### Searching among crystals that contain aluminium for a chosen formation energy

Calculations with LDA in CP2K 2026.2 are made one candidate at a time, to find which of 16 crystals that contain aluminium has a formation energy of −0.66 eV/atom, within 0.10 eV/atom. As a starting point, here is the mean nearest-neighbour distance of each candidate from earlier calculations.

```
candidate              mean nearest-neighbour distance (Å)
AlAgSe2 (I-42d)                                       2.44
Al3GaIn2N6 (P31m)                                     1.92
AlGaBN3 (P3m1)                                        1.72
MgAlGa3CdS8 (R3m)                                     2.42
Sc2AlN3 (Immm)                                        2.11
ZrAl2PbO6 (I-42m)                                     1.97
Sc3AlN4 (Pm-3m)                                       2.18
AlGa4In3As8 (Pm)                                      2.47
LaAlO3 (R-3c)                                         2.00
Sc3AlN4 (R-3m)                                        2.16
Al2Ni3Cu3 (Pmm2)                                      2.48
Y2ScAlO6 (R-3)                                        1.96
AlMoB (Cmcm)                                          2.13
Zn2Al3GaO8 (Cm)                                       1.89
Al4SbAs3 (Pm-3m)                                      2.67
AlGaSbAs (I2_12_12_1)                                 2.49
```

Among crystals that contain aluminium, a larger mean nearest-neighbour distance has mostly gone together with a higher formation energy in earlier results, and that pattern guides the search.

Starting with Sc2AlN3, the calculation gives −2.06 eV/atom.

Below the target, then. Next in line is MgAlGa3CdS8, chosen for its larger mean nearest-neighbour distance of 2.42 Å, and it gives −0.93 eV/atom.

By a linear estimate from the last two results, the target lies near a mean nearest-neighbour distance of 2.49 Å. The closest remaining candidate is AlGaSbAs, at 2.49 Å, which yields −0.28 eV/atom.

A linear estimate aims at a mean nearest-neighbour distance of about 2.45 Å, and AlAgSe2, at 2.44 Å, is the nearest candidate remaining. It gives −0.59 eV/atom.

This crystal fits, and the search ends here.